Calculations with PBEsol in VASP are used to find the strain along [0001] under uniaxial stress at which the uniaxial stress of Ti3Al2W3C4 (P3m1) comes to −2.7 GPa, within 0.5 GPa. The choice is limited to -1.6, -0.8, +0.8 and +1.6 %, since these are the only settings at which runs can be made.

The first run, at +1.6 %, gives 5.0 GPa. Here the value is too high, and more stretching needs more tensile stress. This points to +0.8 % as the next setting, which yields 2.5 GPa. Following a straight line through the last two runs, the target lies near −0.86 %. The next run uses −0.8 %, the nearest setting, and gives −2.5 GPa. Since this falls within the tolerance, the search is complete after three runs.